## Search over pressure for the target density of BaO (rock salt)

This search looks for the pressure at which the density of BaO (rock salt) comes to 6.3 g/cm³, within 0.1 g/cm³, using r2SCAN in the unnamed plane-wave code. Our setup supports runs at 0, 2, 4 and 8 GPa only.

A first run at 0 GPa returns 6.0 g/cm³.
The current result is too low, and pressure raises the density. The next run therefore uses 4 GPa and yields 6.3 g/cm³.
This lies within the tolerance of the target, so the search ends here.